**Biaxial strain in the (11-20) plane required for a target minimum direct gap in Mg2Zn3CdSe6 (P3m1)**

The task is to find the biaxial strain in the (11-20) plane at which the minimum direct gap of Mg2Zn3CdSe6 (P3m1) reaches 0.964 eV, within 0.005 eV. This is determined by calculations with PBEsol in GPAW. Runs are limited to -1, -0.5, 0, +0.5 and +1 %.

A first calculation at -1 % yields 1.063 eV. Starting from an end setting gave a result that is too high. The search therefore proceeds in the one direction left open, to -0.5 %, where the result is 1.062 eV.

The change was in the right direction but too small. A run further on, at +0.5 %, yields 1.012 eV. A straight line through the last two runs reaches the target at about +1.46 %. The nearest available setting is +1 %, which gives 0.961 eV. The deviation from the target is within the tolerance, which ends the search.